Which pressure yields the wanted band gap in SrSnO3 (cubic perovskite)

The goal is the pressure at which SrSnO3 (cubic perovskite) has a band gap of 3.514 eV, to within 0.060 eV. Each run uses PBEsol0 in PySCF. All crystal structures had been relaxed with r2SCAN before these calculations. Calculations can be done for 0, 4, 8 and 16 GPa and for no other setting.

Start at 0 GPa. This gives 3.388 eV. The value from the first run is too low. That run used an extreme setting, so every remaining setting lies on one side. We try 4 GPa next and get 3.705 eV. 0 GPa and 4 GPa are neighbours, and the target of 3.514 eV falls between their results. Neither is close enough. The better of the two is 0 GPa, at 3.388 eV. Between them, a straight line crosses 3.514 eV at about 1.6 GPa.